Biaxial strain in the (001) plane as a control on the strain normal to the plane of AlGa2As3 (I-4m2)

Calculations with MS2 in VASP are used to determine the biaxial strain in the (001) plane at which AlGa2As3 (I-4m2) has a strain normal to the plane of 1.9 %, to within 0.2 %. Calculations are available only at the following settings: -2.4, -1.2, +1.2 and +2.4 %.

We begin at -1.2 %, where the calculation yields 1.1 %.

The current value is too low, and the physics offers a clear guide here: a crystal that is stretched in a plane usually gets thinner across it. Following this, the search turns to -2.4 %, where the value is 2.0 %. With the result now inside the tolerance, the search ends. It required two runs in all.